## Finding the biaxial strain in the (110) plane that gives FeNiPt2 (P4/mmm) a chosen density

For FeNiPt2 (P4/mmm), we want the biaxial strain in the (110) plane that gives a density of 15.264 g/cm³ within 0.030 g/cm³. Calculations with PBEsol in Quantum ESPRESSO settle this. Keep in mind that runs can be done only at 0, +1, +2 and +3 %.

Our first run is at +1 %. It yields 15.692 g/cm³. So far the result is too high, and stretching a crystal usually lowers its density. That points to +2 % as the next setting. It gives 15.484 g/cm³. A linear estimate from the last two runs puts the target near +3.1 %. We run at +3 %, the closest setting available, and get 15.271 g/cm³. That is within the tolerance, which ends the search after three runs.